### Adjusting strain along [100] under uniaxial stress to reach a set minimum direct gap for Mg2ZnCdSe4 (Pm)

Objective: a minimum direct gap of 1.453 eV ± 0.009 eV for Mg2ZnCdSe4 (Pm), reached by adjusting the strain along [100] under uniaxial stress. Method: PBE, run in the unnamed plane-wave code. Only -2, -1, 0, +1 and +2 % are available as settings for the runs.

The initial calculation is made at -2 % and returns 1.575 eV. With 0 %, the next run gives 1.494 eV. This follows from the first run, which used the outermost setting and returned a value that was too high, so only one side of the range was left to search. Fitting a straight line to the last two results puts the target near +1.0 %. A run at +1 %, the nearest available setting, yields 1.448 eV. That meets the target of 1.453 eV within the set tolerance, so no further runs are needed.